Calculations with PBE+D3(BJ), performed in VASP 6.6.1, are used to find the strain along [010] under uniaxial stress that brings the volume per atom of HfTiI8 (P2) to 38.25 Å³ within 0.02 Å³. Runs are possible at -1, -0.5, 0, +0.5 and +1 % only, and no other settings were considered.

At 0 %, a value of 38.03 Å³ is obtained. The last value was found to be too low. This points to the side of +1 %, because stretching a crystal usually gives it more volume, and a value of 38.26 Å³ was obtained with that setting. This is within the tolerance of the target, 38.25 Å³, and the search was ended after two runs.